To find out which share of Ta replaced by W brought the lattice parameter a of ZrTaC2 (R-3m) to 3.196 Å (within 0.001 Å), I did a series of calculations in the unnamed plane-wave code with PBEsol. I was limited to runs at 0, 6.25, 12.5 and 25 %, so no intermediate settings were tried.

Starting at 12.5 %, I got 3.202 Å. The value was above the target, but a single run gave no direction, so I tried 6.25 % as well. That gave 3.207 Å.

A linear estimate from the previous two points gave about 20.0 %. I ran the nearest available setting, 25 %, which gave 3.196 Å. With that run inside the tolerance, the search was complete after three runs.